Finding the pressure that gives AlIr (CsCl type) the wanted mean nearest-neighbour distance

Our question is this: which pressure brings the mean nearest-neighbour distance of AlIr (CsCl type) to 2.581 Å, to within 0.001 Å? To find out, we run calculations with PBEsol in GPAW. We can only run the calculations at the following settings: 0, 1.5, 3 and 6 GPa. Values in between are not available.

At 0 GPa, the first calculation gives 2.592 Å. The current result is too high. We can use what we know, namely that pressure usually brings the atoms closer together, to pick 1.5 GPa as the next setting. It gives 2.587 Å. A linear estimate based on the last two runs points to about 3.3 GPa. At 3 GPa, the nearest available setting, the result is 2.582 Å. This falls within the tolerance, so the search is finished.

To sum up, this table shows each run we made, in the same order as in the text.

| pressure (GPa) | mean nearest-neighbour distance (Å) |
|---|---|
| 0 | 2.592 |
| 1.5 | 2.587 |
| 3 | 2.582 |